Among 11 crystals that contain tin, we look for a maximum zone-centre phonon frequency without LO shift of 779.3 cm⁻¹. A deviation of up to 20.0 cm⁻¹ is accepted. Candidates are calculated one by one with MACE-MPA-0, using MACE 0.3.16.

Each candidate's bulk modulus has been calculated before. The values are listed below.

| candidate | structure | bulk modulus (GPa) |
|---|---|---|
| Sn2Sb2O7 | Fd-3m | 149 |
| Ti2Sn3O10 | Cmmm | 179 |
| Sc3Mn3Sn2 | P-6m2 | 48 |
| Hf2GeSnO8 | Immm | 185 |
| Li4CdAu2Sn | R3m | 52 |
| Ba4CaSn5O15 | P4/mmm | 137 |
| Hf3Sn3N8 | R-3m | 161 |
| Mg2SiSnAs4 | C2 | 61 |
| InNi6Sn | P-6m2 | 158 |
| HgSnPb2Te4 | P2/m | 38 |
| SiSn3O8 | Immm | 188 |

Earlier results for crystals that contain tin show that a higher bulk modulus mostly goes with a higher maximum zone-centre phonon frequency without LO shift. This guides the choice. We start with Li4CdAu2Sn. The result is 339.4 cm⁻¹. Below the target. Next candidate: InNi6Sn, with a higher bulk modulus of 158 GPa. Result: 238.8 cm⁻¹. This is further from the target, not closer. So bulk modulus does not explain everything. The search continues after InNi6Sn. Since the result is too low, we choose a crystal with a higher bulk modulus. This is SiSn3O8, at 188 GPa. Its result is 772.1 cm⁻¹. So this is the crystal we were looking for.